Here we look for a crystal with an effective electron mass of 0.60 mₑ, within 0.02 mₑ, among 10 crystals of space group P4/mmm that contain oxygen. One candidate at a time is calculated with PBE using VASP 6.6.1.

Earlier calculations give the band gap of each candidate, listed in the table below.

| candidate | band gap (eV) |
|---|---|
| Sr3ZrTi2O9 | 1.758 |
| Ba2InAgO4 | 1.201 |
| Ba3MgP2O | 0.569 |
| LiMg6GaO8 | 2.435 |
| Mg2ZrTiO6 | 1.016 |
| KHf2BiO6 | 2.125 |
| HfSn2Pb3O9 | 1.655 |
| Ba2SrZr3O9 | 3.167 |
| ZrTi2Pb3O9 | 1.640 |
| La3ScAl2O9 | 2.973 |

Here a trend helps: among crystals of space group P4/mmm that contain oxygen, a larger band gap mostly goes with a larger effective electron mass, according to earlier results. This guides which candidate to try next.

As a first try, HfSn2Pb3O9 gives 0.32 mₑ.

This is too low, so a crystal with a larger band gap is taken next: La3ScAl2O9, with 2.973 eV. It gives 0.63 mₑ.

Because the result is too high, we choose LiMg6GaO8, whose band gap of 2.435 eV is smaller. Its result is 0.43 mₑ.

So far the search has not found a match. From the results and the rule that guided the search, the crystal we want should have a band gap between 2.435 eV and 2.973 eV, yet none of the remaining candidates falls in that range. The closest result came from La3ScAl2O9, with 0.63 mₑ.